### Which of the crystals that contain caesium has the wanted minimum direct gap

The task is to find, among 13 crystals that contain caesium, one with a minimum direct gap of 7.17 eV, give or take 0.20 eV. Each candidate is calculated in turn with mBJ in VASP 6.6.1. The atomic positions and cells come from an earlier relaxation with r2SCAN. Before any calculation, the mean atomic mass of every candidate is at hand:

| candidate | structure | mean atomic mass (u) |
|---|---|---|
| CsHgAs3O6 | R3 | 59 |
| CsCuO | I4/mmm | 71 |
| CsZnCl3 | cubic perovskite | 61 |
| Cs6Se2ICl | P-6m2 | 112 |
| Cs2SnI6 | Fm-3m | 127 |
| CsAlSiO4 | P6_3 | 36 |
| Cs3Sb | Fm-3m | 130 |
| Cs2NaAlF6 | Fm-3m | 43 |
| Cs2RbBiF6 | Fm-3m | 67 |
| Cs2GePbO4 | C2 | 76 |
| CsGaO2 | Fd-3m | 59 |
| Cs2LiLuCl6 | R-3m | 66 |
| Cs2LiScCl6 | R-3m | 53 |

For crystals that contain caesium, the mean atomic mass and the minimum direct gap tend to move in opposite directions. Earlier results show that a higher mean atomic mass mostly means a smaller minimum direct gap. The search follows that hint.

The first calculation is for Cs6Se2ICl. It yields 3.74 eV.

The result falls short. We turn to a crystal with a lower mean atomic mass: CsCuO, at 71 u. Its result is 1.82 eV.

With CsCuO, the value went the wrong way. The mean atomic mass clearly does not tell the whole story. We continue. Since the result was too low, CsAlSiO4 was chosen next for its lower mean atomic mass of 36 u. A value of 7.17 eV was obtained.

The result falls within the tolerance. This is the crystal the search set out to find.